I look for the share of Ga replaced by Al that gives GaAs (wurtzite) a density of 4.04 g/cm³, within 0.07 g/cm³. Method: PBE, run in the unnamed code. I can only run the calculation at 0, 16.7, 66.7, 83.3 and 100 %.

I begin with 83.3 % and get 3.85 g/cm³. Too low. One run does not show which way to go, so I try 66.7 %. It gives 4.09 g/cm³. That meets the target of 4.04 g/cm³, and I end the search. If interpolated between runs, 4.04 g/cm³ falls at about 70.2 %.